**On the choice of biaxial strain in the (010) plane for a specified in-plane stress in WMo3Te8 (Imm2)**

The question is at which biaxial strain in the (010) plane the in-plane stress of WMo3Te8 (Imm2) reaches 2.887 GPa, within 0.300 GPa. It is answered by calculations with rev-vdW-DF2 in VASP 6.6.1. At settings other than -2, -1, +1 and +2 %, no runs could be done.

The search begins at +1 %, where the result is 1.459 GPa. It is known that more stretching needs more tensile stress. With the current value too low, the search therefore moves to +2 %, where the result is 2.820 GPa. Since this value satisfies the tolerance, the search terminates after two runs.